# Tuning the effective electron mass of Al4Sb3As (I-42m) by biaxial strain in the (001) plane

At which biaxial strain in the (001) plane does the effective electron mass of Al4Sb3As (I-42m) come to 0.173 mₑ, within 0.003 mₑ? I used PBEsol calculations in Quantum ESPRESSO to find out. Calculations are possible at -2.4, 0, +1.2 and +2.4 % only, and at no other setting.

I started at 0 %, which gives 0.181 mₑ. Since the result is too high and one run cannot show the direction, I ran a second calculation at -2.4 %. The result is 0.320 mₑ. That moved away from the target, so the next run was on the other side, at +1.2 %. The result is 0.174 mₑ. I accepted this value, since it lies within the tolerance, and made no further runs.